For a set of 13 crystals that contain strontium, the task is to find one with a formation energy of −0.79 eV/atom, within 0.10 eV/atom. Candidates are calculated one by one with revTPSS in VASP. Earlier calculations give the following values of mean nearest-neighbour distance for the candidates.

```
candidate           mean nearest-neighbour distance (Å)
Sr2ZnTeO6 (Fm-3m)                                2.1219
Sr2LaNbO6 (I4/m)                                 2.1767
Sr2Bi (I4/mmm)                                   3.4400
Sr2ZrTiO6 (P4/mmm)                               2.1519
Sr2ScNbO6 (I4/m)                                 2.1430
Sr2NbBiO6 (I4/m)                                 2.1678
SrO (rock salt)                                  2.5904
SrZnCuGe2 (I-4m2)                                2.6368
Sr3PbO (Pm-3m)                                   2.8012
BaSrIN (R3m)                                     2.9154
SrCuAuGe2 (I-4m2)                                2.6724
SrCuAgGe2 (I-4m2)                                2.6668
BaSrBrN (R3m)                                    2.8455
```

Among crystals that contain strontium, a larger mean nearest-neighbour distance has mostly come with a higher formation energy in earlier results. The search used this to decide which candidate to try.

1. BaSrIN is calculated first, with a result of −1.16 eV/atom.
2. Because this is too low, we move to a larger mean nearest-neighbour distance and calculate Sr2Bi, whose mean nearest-neighbour distance is 3.4400 Å. This gives −0.81 eV/atom.

The result matches the target of −0.79 eV/atom within the tolerance, so this crystal is the one sought.